### Finding the pressure that gives SnPbO3 (cubic perovskite) the wanted lattice parameter a

At which pressure does the lattice parameter a of SnPbO3 (cubic perovskite) reach 4.074 Å, within 0.003 Å? I answer this question with r2SCAN calculations in the unnamed plane-wave code. I can only run the calculation at the following settings: 0, 2.5, 5 and 7.5 GPa.

I begin at 2.5 GPa, which gives 4.056 Å.

My result is too low at this point. Since pressure usually shortens the lattice parameters, the next setting should be 0 GPa. It gives 4.076 Å. This result lies within the tolerance of the target value, so no further run is needed.